Step by step: choosing the biaxial strain in the (001) plane for a wanted volume per atom in ZnCd3Se3S (Cm)

In this example, the question is at which biaxial strain in the (001) plane the volume per atom of ZnCd3Se3S (Cm) reaches 26.357 Å³, within 0.030 Å³. To answer it, we run calculations with PET-OMAD-S in UPET. You cannot pick any value you like here. Runs are possible at 0, +1, +2 and +3 %, and at no other settings.

To begin, a run at 0 % yields 25.729 Å³.
So far the value is too low. Since stretching a crystal usually gives it more volume, the next setting should lie on the side this points to, so we try +2 %. It gives 26.151 Å³.
A straight line through the last two runs reaches the target at about +3.0 %. The nearest available setting is +3 %, which gives 26.351 Å³.
Since this lies within the tolerance, no further runs are needed.